Here the question is which of 10 crystals that contain molybdenum gives a density of states near the Fermi level of 0.71 states/eV per atom. A deviation of 0.02 states/eV per atom is allowed. The density of states near the Fermi level is calculated candidate by candidate, using PBEsol in VASP 6.6.1. Earlier calculations give the mean nearest-neighbour distance of each candidate. The table lists them.

```
candidate   structure  mean nearest-neighbour distance (Å)
CoW6Mo          P-6m2                                 2.71
TiCo6Mo         P-6m2                                 2.44
Hf3Mo2N5         R-3m                                 2.20
ZrNbMo2Si4       Pmmm                                 2.57
NbPt2Mo            Pm                                 2.75
Sr2FeMoO6       Fm-3m                                 2.11
WMoN3F3            Cm                                 1.85
CrMoN2           R-3m                                 2.07
RuMoN2       P6_3/mmc                                 2.13
Mo3B             Cmcm                                 2.31
```

The choice is guided by earlier results. In crystals that contain molybdenum, the mean nearest-neighbour distance and the density of states near the Fermi level mostly rise together. A larger mean nearest-neighbour distance points to a higher density of states near the Fermi level. The first candidate is WMoN3F3. Its density of states near the Fermi level comes out at 0.39 states/eV per atom. Too low. The next candidate needs a larger mean nearest-neighbour distance. That is RuMoN2, at 2.13 Å. Its result is 0.70 states/eV per atom. This is the crystal we were looking for.